The question is which of 8 crystals of space group Cm has an effective hole mass of 1.527 mₑ, within 0.050 mₑ. The effective hole mass is calculated for one candidate at a time with rev-vdW-DF2 in CP2K.

For each candidate, minimum direct gap is already known from earlier calculations and is listed here:

| candidate | minimum direct gap (eV) |
|---|---|
| W2MoSe2S4 | 1.4 |
| YAl2Ga3N6 | 2.1 |
| W2MoSe3S3 | 1.5 |
| YScAl4N6 | 2.8 |
| W3Se2S4 | 1.7 |
| ScSbTe2Se | 0.4 |
| WMoTe2S2 | 1.1 |
| Hf5Se7S3 | 0.7 |

Previous results on crystals of space group Cm were used as a guide. For these, a larger minimum direct gap has mostly been accompanied by a larger effective hole mass. The first candidate is W2MoSe2S4, for which an effective hole mass of 0.794 mₑ is obtained. To bring the result up, YScAl4N6 was tried, having a larger minimum direct gap of 2.8 eV. It gives 1.478 mₑ. With the target of 1.527 mₑ matched within tolerance, the search ends at this crystal after two runs.